The task is to set the biaxial strain in the (11-20) plane so that the volume per atom of GeSn4C3 (P3m1) is 19.41 Å³, give or take 0.03 Å³. We use PW91 calculations in VASP. The runs are limited to -1.5, -0.75, 0, +0.75 and +1.5 %.

The first run is at -1.5 %. It gives 19.11 Å³. The result was too low, so the setting had to change. From physics, stretching a crystal usually gives it more volume. This points to -0.75 %, which gave 19.29 Å³. A linear estimate from the last two runs gives about -0.25 %. The closest setting we have is 0 %. The run there gives 19.43 Å³. So the target of 19.41 Å³ is met within the tolerance. It took three runs.